### Dependence of the density of YS (rock salt) on the share of S replaced by Se

This section describes how I searched for the share of S replaced by Se at which the density of YS (rock salt) equals 5.813 g/cm³ within 0.060 g/cm³, with calculations at the PBEsol level in VASP. Only 0, 25, 50, 75 and 100 % can be used as settings.

A first run at 50 % results in 5.524 g/cm³.

This is below the target, and a single run does not show which way to go, so I made a second run at 75 %. It gives 5.794 g/cm³. That is close enough to the target of 5.813 g/cm³, and no further runs were needed.